## Choosing the biaxial strain in the (001) plane that gives MgZnF4 (P-42_1m) a wanted volume per atom

We look for the biaxial strain in the (001) plane at which MgZnF4 (P-42_1m) has a volume per atom of 12.10 Å³. A deviation of up to 0.02 Å³ is accepted. The calculations use PET-OMat-S in UPET. We can run calculations at the following settings only: 0, +1, +2 and +3 %.

A first calculation at 0 % yields 11.80 Å³. The current value is too low. From physics, stretching a crystal usually gives it more volume. The search therefore moves to +2 %. This run gives 12.09 Å³. This is within the tolerance of the target. The search stops here.